Which of 9 crystals that contain zinc has a band gap of 6.003 eV, within 0.200 eV? Candidates are calculated one after another with G0W0@PBE, run in VASP. The crystal structures had been relaxed with a different method, LDA, before these calculations. Each candidate's mean atomic mass is known from the start. The values are as follows.

\begin{tabular}{lr}
\hline
candidate & mean atomic mass (u) \\
\hline
MgZn2CdO4 (P3m1) & 41.43 \\
ZnO (wurtzite) & 40.69 \\
Mg5ZnO6 (P-3m1) & 23.57 \\
MgZnSi2O6 (R3) & 24.18 \\
Zn2SeS (P3m1) & 60.45 \\
ZnSe (zinc blende) & 72.18 \\
Ca5ZnO6 (P-3m1) & 30.15 \\
Mg2ZnO3 (P-3m1) & 27.00 \\
MgHf2ZnO6 (R3) & 54.27 \\
\hline
\end{tabular}

Among crystals that contain zinc, a higher mean atomic mass has mostly gone with a smaller band gap in earlier results. The choice is guided by this.

A first calculation, for ZnSe, gives 2.625 eV. To bring the result up, MgZn2CdO4 is calculated next, with a lower mean atomic mass of 41.43 u. It gives 1.482 eV. Against the rule of thumb, MgZn2CdO4 moved the result away from the target. Clearly the mean atomic mass is not the only factor, and the search goes on. Since the last value falls short of the target, a candidate with a lower mean atomic mass is chosen. Mg5ZnO6 (23.57 u) gives 6.049 eV. This crystal meets the target. The search was completed in three runs.